# Search over share of S replaced by Se for a chosen lattice parameter a of WMoS4 (single layer)

This search looks for the share of S replaced by Se at which the lattice parameter a of WMoS4 (single layer) equals 3.24 Å within 0.01 Å. Each run is a PBEsol calculation in VASP. The workflow only runs at a fixed set of settings, so I can choose among 0, 25, 50, 75 and 100 % and no other values.

Starting at 25 %, I get 3.18 Å.

Since the result is too low and one point does not show the direction, I add a run at 0 %. It yields 3.14 Å.

Since the result moved away from the target, I go the other way, to 50 %, and get 3.21 Å.

Drawing a straight line through the last two points, I expect the target at about 71 %. The run at 75 %, the nearest setting, gives 3.24 Å.

The value is within the tolerance, which completes the search in four runs.